**Among crystals that contain arsenic: a crystal with a specified minimum optical phonon frequency**

The aim is to find, among 12 crystals that contain arsenic, one with a minimum optical phonon frequency of 68.83 cm⁻¹, to within 2.00 cm⁻¹. The minimum optical phonon frequency is calculated with r2SCAN+D4 in the unnamed plane-wave code, one candidate at a time.

The volume per atom of each candidate, from earlier calculations, is listed below.

```
candidate   structure  volume per atom (Å³)
RbAsF6            R-3                 14.72
MgBe2As2        P-3m1                 15.69
Al4GaAsP4         R3m                 20.74
Al4AsP3          Amm2                 20.92
AlInSbAs         P3m1                 28.59
Ga2AsP           P3m1                 21.21
AlIn3BiAs3       Amm2                 28.97
In2AsP          I-42d                 26.81
Al3InAs4        P-43m                 23.90
InB3As4         P-43m                 16.98
Al2AsP            R3m                 21.48
Ga2AsP            R3m                 21.21
```

For crystals that contain arsenic, earlier data link a larger volume per atom to a lower minimum optical phonon frequency in most cases, and this steers the selection.

The first candidate is AlIn3BiAs3, with a minimum optical phonon frequency of 15.05 cm⁻¹. Too low, so the search moves to a smaller volume per atom and takes Al4GaAsP4, with 20.74 Å³. The result is 60.58 cm⁻¹. As the value is below the target, MgBe2As2 is chosen next for its smaller volume per atom of 15.69 Å³. It yields 105.42 cm⁻¹. As the value is above the target, InB3As4 is chosen next for its larger volume per atom of 16.98 Å³. It yields 81.10 cm⁻¹. Search closed without a match. On the results so far and the rule guiding the search, the wanted crystal should have a volume per atom between 16.98 Å³ and 20.74 Å³, but none of the untried candidates falls within that range. The nearest result was that of Al4GaAsP4, at 60.58 cm⁻¹.